Target shear modulus among crystals that contain hafnium

It is to be determined which of 10 crystals that contain hafnium reaches a shear modulus of 23.4 GPa, with a tolerance of 5.0 GPa. The calculations are run one candidate at a time in UPET, with PET-OMat-S. From earlier calculations, the following values of volume per atom are available for the candidates:

```
candidate           volume per atom (Å³)
Hf2TaSi2Ge4 (C222)                  16.8
Hf6CoNi3Si6 (Cm)                    15.2
Hf4CN3 (C2/m)                       11.9
Hf2TiTaO8 (Pmmm)                    12.1
Hf3Ni4Si (Pm)                       15.0
HfTi4CN4 (R3m)                      10.2
Li2HfWO6 (R3)                       11.0
ZrHfV2Si4 (Pm)                      15.3
MgHfSe3 (R-3)                       24.3
Hf3Zn2Ga3Co (P-6)                   16.6
```

Earlier results for crystals that contain hafnium show that those with a larger volume per atom mostly have a lower shear modulus. This was used to guide the choice of candidates. The first candidate is Hf4CN3, for which 151.0 GPa is obtained. With the result above the target, MgHfSe3 is calculated next, as its volume per atom of 24.3 Å³ is larger. This yields 25.2 GPa. The target of 23.4 GPa is met by MgHfSe3, with 25.2 GPa. Two runs were needed.